**Tuning of TiH2 (I4/mmm) toward a target Grüneisen parameter by means of the share of Ti replaced by Hf**

The question addressed here is which share of Ti replaced by Hf yields a Grüneisen parameter of 1.31 for TiH2 (I4/mmm), within 0.01. It is answered by PBEsol calculations in VASP. The settings accessible to the calculations are restricted to 0, 25, 50, 75 and 100 %.

The search is started at 0 %, which yields 1.12. With the first run placed at the extreme setting and its value too low, all remaining candidates lay on one side. Of these, 25 % was calculated next and yielded 1.18. A straight line through the last two results reaches the target at about 79 %. The nearest available setting, 75 %, gives 1.31. Since the deviation from 1.31 is within the tolerance, this setting was accepted and the search was terminated after three runs.